Goal: among 11 sheets that contain selenium, find one with an interlayer binding energy of 0.566 J/m², within 0.010 J/m². Interlayer binding energy is calculated one candidate at a time with PBE+D3(BJ) in GPAW.

Layer spacing of the candidates, from earlier calculations:

| candidate | form | layer spacing (Å) |
|---|---|---|
| GaInSeS | turned 180°, Se over a hollow | 8.010 |
| TiSeS | turned 180°, Se over Se | 5.893 |
| GeSeS | turned 180°, Se over S | 6.602 |
| PtSeS | parallel, S over S | 4.858 |
| In2SeS | parallel, Se over S | 8.937 |
| MoSe2 | parallel, Se over a hollow | 6.355 |
| ZrTeSe | parallel, Te over Se | 7.196 |
| WSeS | turned 180°, Se over S | 6.806 |
| MoSeS | turned 180°, S over a hollow | 6.254 |
| Ga2SeS | turned 180°, S over Ga | 7.888 |
| Bi2Te2Se | turned 180°, Te over Bi | 10.122 |

Guide for the selection: in earlier results for sheets that contain selenium, layer spacings and interlayer binding energies mostly move in opposite directions. Run 1, Bi2Te2Se: 0.407 J/m². This lies below the target. A crystal with a smaller layer spacing is tried next: GaInSeS, at 8.010 Å. The result is 0.290 J/m². GaInSeS moves away from the target despite its layer spacing. The rule of thumb is only rough. Result too low. Next candidate PtSeS, layer spacing 4.858 Å, smaller than before. Result 0.564 J/m². Target met. This crystal ends the search after three runs.